SnS (rock salt): choosing the pressure to obtain a given lattice parameter a

Calculations with VASP 6.6.1, using PBEsol, are employed to determine the pressure at which the lattice parameter a of SnS (rock salt) equals 5.6581 Å to within 0.0060 Å. Calculations are, however, available only at 0, 1.5, 3 and 4.5 GPa, so the answer must be drawn from these settings alone.

The first run, at 4.5 GPa, gives 5.6235 Å. 1.5 GPa is the setting taken next. The reasoning is straightforward: the value is at present too low, and pressure usually shortens the lattice parameters. At 1.5 GPa the calculation gives 5.7005 Å. A straight line through the last two runs reaches the target at about 3.2 GPa. The nearest available setting is 3 GPa, which gives 5.6603 Å. This falls within the tolerance, and the search concludes after three runs.